### Dependence of the in-plane stress of Sc7InN8 (C2/m) on biaxial strain in the (010) plane

Calculations with PBE in the unnamed code are used to identify the biaxial strain in the (010) plane that brings the in-plane stress of Sc7InN8 (C2/m) to 4.3 GPa, within 0.4 GPa. For this purpose, computations are limited to the values -1, -0.5, +0.5 and +1 %.

The search begins at −1 %, where the result is −4.5 GPa. It is known that more stretching needs more tensile stress. As the value at this stage is too low, the search proceeds to +0.5 %, which gives 2.2 GPa.

A straight line fitted to the last two values meets the target at approximately +0.97 %. The run at +1 %, the setting closest to this estimate, returns 4.2 GPa. The value falls within the accepted tolerance, which brings the search to an end after three runs.

The runs described above are listed in the following table in the order in which they were carried out.

\begin{tabular}{lr}
\hline
strain (\%) & in-plane stress (GPa) \\
\hline
-1 & -4.5 \\
0.5 & 2.2 \\
1 & 4.2 \\
\hline
\end{tabular}